Using PBEsol in VASP, I searched for the biaxial strain in the (11-20) plane that gives TiFe2BiO6 (R3) a mean nearest-neighbour distance of 1.9730 Å, within 0.0006 Å. The available settings are -3, -2, -1 and 0 %, and I have no runs between them.

Starting at 0 %, I get 1.9843 Å. So far the result is too high, and stretching a crystal usually moves its atoms apart. I therefore tried −1 % next and got 1.9805 Å. Drawing a straight line through the last two results, I expect the target at about −3.0 %. At −3 %, the nearest setting, I get 1.9728 Å. This meets the target: at −3 % the value is 1.9728 Å, after three runs.